**Finding the strain along [0001] under uniaxial stress that gives SnSe2 (CdI2 type) a specified density**

This problem asks for the strain along [0001] under uniaxial stress that brings the density of SnSe2 (CdI2 type) to 5.981 g/cm³, within 0.006 g/cm³. Each run is a MACE-MPA-0+D3(BJ) calculation in MACE. Runs are possible at -2.25, -1.5, -0.75 and 0 %, and at no intermediate or other setting.

Starting at 0 %, the calculation gives 5.942 g/cm³.

The current value is too low. It is known that stretching a crystal usually lowers its density, so the search continues with -0.75 %, which yields 5.982 g/cm³.

This result is acceptable within the tolerance, which ends the search.

By interpolation between the runs, a value of exactly 5.981 g/cm³ corresponds to about -0.731 %.